Among 10 crystals that contain gallium, one with an estimated Vickers hardness of 4.62 GPa within 0.06 GPa is sought. Candidates are calculated one after another using GFN1-xTB in tblite 0.8.0. Values of mean nearest-neighbour distance for the candidates, obtained in earlier calculations, are collected in the table below.

| candidate | structure | mean nearest-neighbour distance (Å) |
|---|---|---|
| Al4GaP5 | R3m | 2.40 |
| Al2Ga2BP5 | R3m | 2.29 |
| Ga2AsP | Cm | 2.46 |
| Ga5SbAs3P | Cm | 2.49 |
| Al2Ga2SbAsP2 | Pm | 2.41 |
| AlGa2As3 | I-4m2 | 2.46 |
| Al2Ga4SbAs2P3 | Cm | 2.44 |
| Ga4SbAs3 | P6_3mc | 2.52 |
| AlGa2AsP2 | I-4m2 | 2.43 |
| Al7GaP8 | Pm | 2.40 |

Earlier calculations on crystals that contain gallium indicate that mean nearest-neighbour distance and estimated Vickers hardness mostly move in opposite directions: a larger mean nearest-neighbour distance usually accompanies a lower estimated Vickers hardness. The candidates are chosen accordingly.

Calculated first, Al2Ga2BP5 has an estimated Vickers hardness of 5.84 GPa.

The value lies above the target. The search therefore moves to Al2Ga2SbAsP2, with a larger mean nearest-neighbour distance of 2.41 Å, and obtains 4.62 GPa.

This crystal thus meets the target of 4.62 GPa within the tolerance and ends the search after two runs.